We want a crystal with a band gap of 2.75 eV, within 0.07 eV, from a list of 9 crystals that contain sodium. Method: PW91, program: VASP 6.6.1, one candidate per run. All geometries had been relaxed with PBE before this step. For guidance, the mean atomic mass of each candidate, already known:

\begin{tabular}{lrr}
\hline
candidate & structure & mean atomic mass (u) \\
\hline
NaGeN & P6\_3mc & 36.5 \\
NaCa2Nb3O10 & P4/mmm & 33.9 \\
Na2Nb2S3O3 & R3 & 37.6 \\
Na3HF2 & C2/m & 18.0 \\
Na2Nb2Te3O3 & R3m & 66.3 \\
Na3NbO8 & I-42m & 24.2 \\
NaCa2Ta3O10 & P4/mmm & 50.4 \\
Cs2NaMoF6 & Fm-3m & 49.9 \\
NaBiTe2 & P3m1 & 121.8 \\
\hline
\end{tabular}

For crystals that contain sodium, past results show mean atomic mass and band gap mostly moving in opposite directions: a higher mean atomic mass, a smaller band gap. That steers the search. First candidate: Na3HF2, with a band gap of 4.25 eV. The last result is above the target, so the search moves to a higher mean atomic mass. Cs2NaMoF6, with 49.9 u, gives 1.86 eV. Linear estimate: a mean atomic mass of about 38.0 u. The nearest remaining candidate is Na2Nb2S3O3 at 37.6 u, which gives 1.12 eV. That went the wrong way for Na2Nb2S3O3. Mean atomic mass clearly isn't the whole story, but the search goes on. Since the value is too low, the next choice is Na3NbO8, whose mean atomic mass of 24.2 u is lower. It yields 2.77 eV. This one fits 2.75 eV within the tolerance, so the search ends here after four runs.